Which of 11 crystals that contain manganese has an elastic constant C33 of 274.30 GPa, to within 9.00 GPa? To answer this, candidates are calculated one after another with PBEsol, using GPAW 26.7.0. Earlier calculations provide the formation energy for every candidate, as set out in the following table.

```
candidate        formation energy (eV/atom)
MnZnSe2 (P-3m1)                      -0.310
KLiMnS2 (I-4m2)                      -0.991
MgMnTe2 (P3m1)                       -0.326
MnPt (P4/mmm)                        -0.351
KMnCuS2 (I-4m2)                      -0.700
MnInCl3 (R3m)                        -0.909
KMnAgS2 (I-4m2)                      -0.594
MnSi2 (P4/mmm)                       -0.174
MnInBr3 (R3m)                        -0.720
MnInF3 (R3m)                         -1.916
KMnAuS2 (I-4m2)                      -0.518
```

Among crystals that contain manganese, earlier results indicate that a higher formation energy mostly goes with a higher elastic constant C33. The selection of candidates is guided accordingly. The search started from MnSi2, for which the calculated elastic constant C33 is 380.22 GPa. The result lies above the target. Accordingly, KMnAgS2 was selected, whose formation energy of -0.594 eV/atom is lower. Its calculation yielded 49.33 GPa. A linear estimate from the last two results suggests a formation energy of roughly -0.308 eV/atom. The closest remaining candidate is MnZnSe2, with -0.310 eV/atom, whose calculation yielded 118.97 GPa. The search has concluded without a match. On the basis of the results so far and the rule that guided the search, the wanted crystal should have a formation energy between -0.310 eV/atom and -0.174 eV/atom, but none of the untried candidates falls in that interval. The closest result was that of MnSi2, at 380.22 GPa.